The task is to find which of 11 crystals of space group P-6m2 has a mean nearest-neighbour distance of 2.396 Å, within 0.020 Å. We calculate the mean nearest-neighbour distance for one candidate at a time with PBE in VASP. Before starting, here is the mean atomic mass of every candidate, taken as known.

| candidate | mean atomic mass (u) |
|---|---|
| InCu4Ge | 74 |
| RbCa4AsO3 | 41 |
| ScAlN2 | 25 |
| Pt4Si3Sn3 | 122 |
| LiMgCo12P8 | 45 |
| TiPdRu2Si2 | 69 |
| Ru7Si4 | 75 |
| KMg4AsO3 | 29 |
| TaVN2 | 65 |
| Al5CuRu | 43 |
| Mn2CoPd | 69 |

Earlier results for crystals of space group P-6m2 show that those with a higher mean atomic mass mostly have a larger mean nearest-neighbour distance. We use this to guide the choice. The first candidate is Al5CuRu, and its mean nearest-neighbour distance comes out as 2.631 Å. The value is above the target, so we go to a lower mean atomic mass. ScAlN2, with 25 u, gives 2.047 Å. The last two results give a linear estimate of about 36 u for the mean atomic mass. Of the crystals still left, RbCa4AsO3 is closest at 41 u. Its result is 2.399 Å. This crystal meets the target of 2.396 Å within the tolerance, so we stop after three runs.